Calculations with MACE-MPA-0 in MACE are used to determine the biaxial strain in the (001) plane at which La3Si2N3O4 (Immm) has a volume per atom of 12.269 Å³, within 0.010 Å³. Runs can be carried out at 0, +0.75, +1.5 and +2.25 %, and at no other settings.

The first run, at 0 %, gives 12.100 Å³. As the result is too low and stretching a crystal usually gives it more volume, the search moves to +1.5 %. That run gives 12.272 Å³. This lies within the tolerance, and the search ends.